To find the biaxial strain in the (001) plane at which ZrHfO4 (P-4m2) has a band gap of 5.67 eV (within 0.03 eV), I ran a series of HSE06@PBE calculations with GPAW 26.7.0. These calculations start from structures that had already been relaxed with PBE. We can run the calculation at 0, +1, +2 and +3 % and at no other setting.

Starting at 0 %, the calculation yields 6.27 eV.
The first run used the setting at the very end of the range, and its result was too high, so the search continued with the settings on the only side left, beginning with +1 %. It gave 6.08 eV.
Drawing a straight line through the two most recent points puts the target near +3.2 %, so the next run is at +3 %, the closest setting available, and it yields 5.68 eV.
That falls within the tolerance, so no further runs are needed.